At what pressure does the mean nearest-neighbour distance of Sr2ZrRuO6 (I4/m) reach 2.0928 Å, within 0.0009 Å? Calculations with PBEsol in VASP 6.6.1 answer this. For this search, the available settings are 0, 1.5, 3 and 4.5 GPa. Values in between cannot be calculated.

The search begins at 0 GPa, with a result of 2.1108 Å. Here the result is too high. It is known that pressure usually brings the atoms closer together. Following this, we try 3 GPa. It yields 2.0987 Å. Draw a straight line through the last two results. It hits the target at about 4.5 GPa. We run the nearest setting, 4.5 GPa, and get 2.0930 Å. The result matches 2.0928 Å within the tolerance. We stop here.